## Finding the biaxial strain in the (001) plane that gives Ti2NbVSi4 (Pmmm) the wanted density

The goal is a density of 4.95 g/cm³ for Ti2NbVSi4 (Pmmm), within 0.01 g/cm³. We change the biaxial strain in the (001) plane and calculate the density with PBE, using Quantum ESPRESSO. You can run the calculation at -3, -1.5, 0, +1.5 and +3 %, but at no other setting.

Run 1 is at 0 %. We get 5.02 g/cm³. The current value is too high. Because stretching a crystal usually lowers its density, the next setting is +1.5 %. This run gives 4.95 g/cm³. We are close enough to 4.95 g/cm³ now, so we stop. In total we made two runs.